At what pressure does the change in volume per atom of ZrAl2PbO6 (I-42m) reach −2.51 %, to within 0.30 %? Calculations with PBEsol in Quantum ESPRESSO 7.5 answer the question. Only certain settings are open to the calculations here, namely 5, 10, 15 and 20 GPa.

Starting at 20 GPa, we obtain −8.11 %. The search began at an extreme setting, and the result came out too low. That leaves settings on one side only. Trying 15 GPa next gives −6.39 %.

A straight line through the last two runs reaches the target at about 3.7 GPa. The nearest available setting is 5 GPa, which gives −2.39 %. The result is within the tolerance, so the search finishes after three runs.